The density of states near the Fermi level of Si2Ge3Pb (Imm2) should reach 0.09 states/eV per atom within 0.01 states/eV per atom. The share of Ge replaced by As is varied to find the point. Method: PBE, program: CP2K. Relaxation of the structures preceded these runs and used PBEsol. Calculations can be done for 0, 3.7, 6.67 and 16.67 % and for no other settings.

Run 1, at 3.7 %: 0.12 states/eV per atom. This is too high. One run does not show which way to go, so a second run is made at 0 %. It gives 0.09 states/eV per atom. This lies within the tolerance. The search ends.